For Sn2Sb2Se5 (Cm), I searched for the strain along [100] under uniaxial stress that gives a density of 5.445 g/cm³ within 0.007 g/cm³, using SevenNet-0 in SevenNet. Only -3, -2, -1 and 0 % can be run, and nothing in between.

Starting at 0 % gives 5.429 g/cm³. The value so far is too low. Since stretching a crystal usually lowers its density, the next setting to try is -2 %, which gives 5.496 g/cm³.

The target is bracketed by -2 % and 0 %. At -1 %, between the two, the result is 5.464 g/cm³. Neither -1 % nor 0 % gets within the tolerance, although the two are neighbours and their results enclose 5.445 g/cm³. Closest: 0 % (5.429 g/cm³). If the value varied linearly between them, the target would be reached at about -0.5 %.

The full list of runs, in order of execution:

| strain (%) | density (g/cm³) |
|---|---|
| 0 | 5.429 |
| -2 | 5.496 |
| -1 | 5.464 |